The task is to find the biaxial strain in the (0001) plane that puts the volume per atom of Ga7Te10 (R32) at 33.4 Å³, with a tolerance of 0.1 Å³. We calculate with PET-MAD-S 1.6, using UPET. The available settings are -2, -1, 0, +1 and +2 %. There are no runs at any other setting.

At -2 %, the result is 31.3 Å³. Current value: too low. The physics says that stretching a crystal usually gives it more volume, so the next setting is 0 %, and it yields 32.3 Å³.

A linear estimate from the last two runs gives about +2.2 %. The closest available setting is +2 %, and it gives 33.4 Å³. This lies within the tolerance of the target, and the search is done.